Comparing crystals that contain nitrogen against a target band gap

Calculations with rVV10, run in Quantum ESPRESSO, are made one candidate at a time to find which of 9 crystals that contain nitrogen reaches a band gap of 1.09 eV, within 0.08 eV. Before these calculations, all structures were relaxed with PBE. The known values of the mean atomic mass for all candidates are as follows.

| candidate | structure | mean atomic mass (u) |
|---|---|---|
| Ge2SiN4 | P2_1/m | 33 |
| Sc2InN3 | Immm | 41 |
| Hf2TiN3 | Immm | 74 |
| Al3InN4 | Pm-3m | 31 |
| AlIn3N4 | Pm-3m | 53 |
| Sc2GaInN4 | Cmmm | 41 |
| InN | rock salt | 64 |
| Ta2W3N5 | P-6m2 | 98 |
| HfN | rock salt | 96 |

Earlier results indicate that, for crystals that contain nitrogen, the band gap is mostly smaller where the mean atomic mass is higher. The choice of candidates follows this pattern. We start with AlIn3N4, which gives 0.33 eV. Since the value is too low, we turn to Ge2SiN4, with a lower mean atomic mass of 33 u. The result is 2.56 eV. To bring the value down, the search moves to a higher mean atomic mass. With 41 u, Sc2InN3 is chosen, and it gives 1.14 eV. This is the crystal that was sought, and no further candidates need to be checked.